## Screening crystals of space group P4/mmm that contain fluorine for a wanted maximum zone-centre phonon frequency without LO shift

The question is which of 9 crystals of space group P4/mmm that contain fluorine reaches a maximum zone-centre phonon frequency without LO shift of 410.2 cm⁻¹, to within 60.0 cm⁻¹. Each candidate is calculated in turn using PBEsol in VASP 6.6.1.

The table below lists the volume per atom of every candidate, taken from earlier calculations.

| candidate | volume per atom (Å³) |
|---|---|
| InH2F | 15.18 |
| RbNaMgF4 | 16.85 |
| RbBr2F | 29.30 |
| Ag4Cl3F | 18.84 |
| AlPbS2F | 17.19 |
| GaH2F | 11.43 |
| YHF2 | 19.77 |
| AlH2F | 10.47 |
| HfTeF2 | 23.04 |

The next candidate was chosen using a trend from earlier results for crystals of space group P4/mmm that contain fluorine: a larger volume per atom mostly goes with a lower maximum zone-centre phonon frequency without LO shift.

For the first candidate, YHF2, the result is 1368.8 cm⁻¹. Too high, so a crystal with a larger volume per atom is tried: RbBr2F, at 29.30 Å³, which gives 279.0 cm⁻¹. The result is below the target, so we choose a crystal with a smaller volume per atom, namely HfTeF2 (23.04 Å³). It gives 448.3 cm⁻¹. The search stopped here, since this crystal gives the required value within the tolerance.